# Finding the share of S replaced by Te that gives PbS (rock salt) a chosen volume per atom

In this part I wanted to find out at which share of S replaced by Te the volume per atom of PbS (rock salt) reaches 26.5 Å³, within 0.4 Å³. To answer this I ran calculations with r2SCAN in VASP. I could only run the calculations at 0, 25, 50, 75 and 100 %.

I started at 75 % and got 33.1 Å³. The value was above the target, but with only one run I did not know in which direction to change the setting. I therefore tried 25 % next and got 29.0 Å³. Since the change was in the right direction but too small, I continued to 0 % and got 26.6 Å³. The result is within the tolerance, which ended the search after three runs.

Here are all the runs described above, in the order in which I carried them out.

| share replaced (%) | volume per atom (Å³) |
|---|---|
| 75 | 33.1 |
| 25 | 29.0 |
| 0 | 26.6 |